## Biaxial strain in the (0001) plane as a handle on the volume per atom of Al2SbAs (P3m1)

The goal is to find the biaxial strain in the (0001) plane at which the volume per atom for Al2SbAs (P3m1) comes to 26.3 Å³, within 0.1 Å³. I ran PET-OMat-S calculations in UPET 0.3.1 at several settings. Runs are limited to -3, -2, -1 and 0 %, and no other settings are available.

First run: 0 %, giving 26.8 Å³. As the value is too high and stretching a crystal usually gives it more volume, the search shifts to −1 %. That run gave 26.4 Å³. Good enough, as it's inside the tolerance, and the search ends there.